# Which of the crystals of three elements has the wanted band gap

Among 9 crystals of three elements, which has a band gap of 4.65 eV? We accept a deviation of 0.10 eV. The band gap comes from PBE0 calculations in VASP, one candidate at a time. The structures were relaxed beforehand with PBE. The mean atomic mass is already known for each candidate.

| candidate | mean atomic mass (u) |
|---|---|
| InCu7O4 (P2/m) | 52 |
| TiSiO4 (Pnc2) | 23 |
| Mg2Sn3O8 (P6_3mc) | 41 |
| GaInO3 (P6_3/mmc) | 47 |
| RbScF4 (P4/mbm) | 34 |
| MgMnSe2 (P-4m2) | 59 |
| K5Sr2Sb3 (I4/mmm) | 74 |
| ScInN2 (P4/mmm) | 47 |
| Al5GaP6 (Pmm2) | 33 |

Earlier results for crystals of three elements link the two properties: a higher mean atomic mass usually means a smaller band gap. We use this to choose.

The first calculation, for Al5GaP6, gives a band gap of 3.02 eV.

The result falls short of the target, so a lower mean atomic mass is needed. TiSiO4 has 23 u and gives 4.63 eV.

So this crystal is the one. The search took two runs.